The task is to find, among 11 crystals that contain copper, one with a formation energy of -0.152 eV/atom (within 0.030 eV/atom). Candidates are calculated one by one using PBEsol in VASP 6.6.1.

Here is the mean nearest-neighbour distance of each candidate, from earlier calculations.

```json
[
  {"candidate": "LuCuBrN", "structure": "P3m1", "mean nearest-neighbour distance (Å)": 2.120},
  {"candidate": "AlCuPt2", "structure": "P3m1", "mean nearest-neighbour distance (Å)": 2.558},
  {"candidate": "Cu3Ru2", "structure": "R-3m", "mean nearest-neighbour distance (Å)": 2.531},
  {"candidate": "Na2CuP", "structure": "Cmcm", "mean nearest-neighbour distance (Å)": 2.575},
  {"candidate": "Cu2AuCl3", "structure": "P-3m1", "mean nearest-neighbour distance (Å)": 2.497},
  {"candidate": "KMnCuN2", "structure": "P-4m2", "mean nearest-neighbour distance (Å)": 2.130},
  {"candidate": "Mn2Cu2BiAs", "structure": "P4mm", "mean nearest-neighbour distance (Å)": 2.589},
  {"candidate": "CuGe", "structure": "P2_13", "mean nearest-neighbour distance (Å)": 2.588},
  {"candidate": "TiCu4GeS6", "structure": "Cm", "mean nearest-neighbour distance (Å)": 2.247},
  {"candidate": "Co3Cu", "structure": "P-3m1", "mean nearest-neighbour distance (Å)": 2.423},
  {"candidate": "Cu2IBr", "structure": "R3m", "mean nearest-neighbour distance (Å)": 2.467}
]
```

For crystals that contain copper, the mean nearest-neighbour distance and the formation energy have mostly risen together in earlier results. So we pick candidates with that in mind.

For Cu2IBr, the first candidate, the calculation gives -0.300 eV/atom. The last result sits below the target. Next comes Cu3Ru2, with its larger mean nearest-neighbour distance of 2.531 Å, and it gives 0.138 eV/atom. The linear estimate is a mean nearest-neighbour distance of about 2.489 Å. Cu2AuCl3, whose mean nearest-neighbour distance is 2.497 Å, comes nearest and gives -0.135 eV/atom. This is the one. No further candidates are needed.